## Search for a chosen work function among films that contain iron

The search looks among 15 films that contain iron for one with a work function of 4.80 eV, within 0.04 eV. Each candidate is calculated in turn with PBE in Quantum ESPRESSO 7.5.

Earlier calculations provide the mean nearest-neighbour distance of all candidates. They are collected in the table below.

| candidate | crystal structure | film | mean nearest-neighbour distance (Å) |
|---|---|---|---|
| Fe2Co(001) | Fmmm | 6.0 Å | 2.4308 |
| Fe2TeSe(11-20) | P-6m2 | 6.0 Å | 2.3520 |
| FeCo3(110) | P4/mmm | 3.5 Å | 2.3902 |
| FeCoPd(100) | I4mm | 4.3 Å | 2.4160 |
| FeRu2Si(110) | Heusler | 8.3 Å | 2.5074 |
| CsFeMoP2(100) | I-4m2 | 5.9 Å | 2.5528 |
| TiFeS2(10-10) | P-3m1 | 8.7 Å | 2.3458 |
| Fe2CuAuP2(001) | – | 8 Å, P at the surface | 2.6961 |
| Fe2Ag3(001) | – | 10 Å, Fe at the surface | 2.7805 |
| Fe3Ni2(110) | I4/mmm | 5.3 Å | 2.4733 |
| MnFeNiPd(100) | Ama2 | 6.5 Å | 2.5230 |
| FeCo(010) | P2_1/m | 10.0 Å | 2.4027 |
| GaFe3(111) | Cu3Au type | 6.3 Å | 2.5322 |
| TiFe2O5(001) | Cmcm | 10.1 Å | 1.8926 |
| KFe2As2(101) | I4/mmm | 3.6 Å | 2.5429 |

For films that contain iron, earlier results link a larger mean nearest-neighbour distance with a smaller work function in most cases. The choice of the next candidate followed this rule. First, KFe2As2(101) is tried. It gives a work function of 4.21 eV. The result is below the target. So the next candidate has a smaller mean nearest-neighbour distance: Fe2TeSe(11-20), at 2.3520 Å. It gives 4.98 eV. From the last two results, a linear estimate gives a mean nearest-neighbour distance of about 2.3966 Å. The next candidate is FeCo(010), with 2.4027 Å. It gives 4.83 eV. This crystal is therefore the one sought.